## Search over pressure for a prescribed lattice parameter a of KNaFeF4 (I4mm)

Target: lattice parameter a of KNaFeF4 (I4mm) equal to 3.93 Å, tolerance 0.01 Å. Variable: pressure. Method: PBEsol. Program: the unnamed code. Runs are available only at the following settings: 0, 3, 6, 9 and 12 GPa.

The initial calculation at 0 GPa yields 4.13 Å.

The current result is too high. It is known that pressure usually shortens the lattice parameters. Accordingly, 6 GPa is chosen next. Result: 3.99 Å.

The last two results, joined by a straight line, put the target near 8.6 GPa. The run is made at 9 GPa, the closest available setting, and gives 3.93 Å.

The result agrees with the target of 3.93 Å within the tolerance. The search is complete after three runs.

The following table lists the runs above in the order in which they were made.

\begin{tabular}{lr}
\hline
pressure (GPa) & a (Å) \\
\hline
0 & 4.13 \\
6 & 3.99 \\
9 & 3.93 \\
\hline
\end{tabular}